### Screening films that contain zinc for a target surface energy

Which of 15 films that contain zinc has a surface energy of 0.98 J/m², within 0.03 J/m²? Calculations in SevenNet 0.13.0 with SevenNet-0 answer this, one candidate after another. We already have the mean nearest-neighbour distance of each candidate from earlier calculations. The values are as follows.

```
candidate         crystal structure    film  mean nearest-neighbour distance (Å)
MgZnNF(11-20)                 P-6m2   7.0 Å                                 1.94
ZnBe3O4(110)                   Amm2   5.1 Å                                 1.59
Zn2CdSeS2(100)                 Imm2   4.0 Å                                 2.33
Zn3CdHgS5(11-20)                R3m   7.8 Å                                 2.37
Ti3Zn2O8(0001)                 R-3m   9.4 Å                                 1.95
ZnCdSe2(010)                     Cm   4.1 Å                                 2.46
Zn2SiO4(010)                   Pbam  14.1 Å                                 1.86
Zn3GeO4(11-20)                  R3m   5.1 Å                                 1.91
Zn2GaNO2(100)                Cmc2_1  14.4 Å                                 1.94
ZnCd2HgO4(11-20)               P3m1   5.2 Å                                 2.05
Mg5ZnO6(010)                   Cmmm   6.3 Å                                 2.12
Ba2ZnMoO6(110)                Fm-3m   8.7 Å                                 2.13
ZnCdO2(11-20)                  P3m1   8.4 Å                                 2.01
ZnSnO3(001)                    C2/m   5.9 Å                                 1.96
ScZnAlO4(11-20)                 R3m   8.0 Å                                 1.91
```

We use a rule from earlier results for films that contain zinc. In these crystals, the surface energy mostly falls as the mean nearest-neighbour distance rises. So a larger mean nearest-neighbour distance points to a lower surface energy.

First, Zn3CdHgS5(11-20) is calculated. Its surface energy is 0.30 J/m². This result is too low. A crystal with a smaller mean nearest-neighbour distance is tried next. That is Zn2SiO4(010), with a mean nearest-neighbour distance of 1.86 Å. It gives 0.82 J/m². The result is too low. The search moves to a smaller mean nearest-neighbour distance. The next candidate is ZnBe3O4(110), at 1.59 Å. It yields 0.99 J/m². This is within the tolerance of the target. This crystal is the one we were looking for.